**Selecting among crystals of space group R-3m by minimum direct gap**

The search asks which of 10 crystals of space group R-3m has a minimum direct gap of 2.0 eV, within 0.1 eV. The minimum direct gap is calculated with PBE in Quantum ESPRESSO, one candidate at a time. Structural relaxation was done in a separate, earlier step with PBEsol, and the values here were computed on the resulting structures. Before any calculation of the target property, the mean atomic mass of every candidate was already available, as listed below.

```
candidate  mean atomic mass (u)
KCu3O2                    43.62
SrLi4P2                   25.33
Si3Ge3N8                  29.59
CaPbTe2                  125.62
LiCu3O2                   38.26
K4BeP2                    32.48
NaCu3O2                   40.94
ScGaN2                    35.67
Ag2Ge2O3                  58.43
Al4C3                     20.57
```

Among crystals of space group R-3m, earlier results indicate that a higher mean atomic mass mostly goes with a smaller minimum direct gap, so the search was steered by the mean atomic mass of each candidate.

Calculating SrLi4P2 first yields a minimum direct gap of 1.8 eV.

That result is too low, so the next candidate is a crystal with a lower mean atomic mass: Al4C3, whose mean atomic mass is 20.57 u. It gives 2.0 eV.

That result matches the target of 2.0 eV, so this crystal is the one that was sought.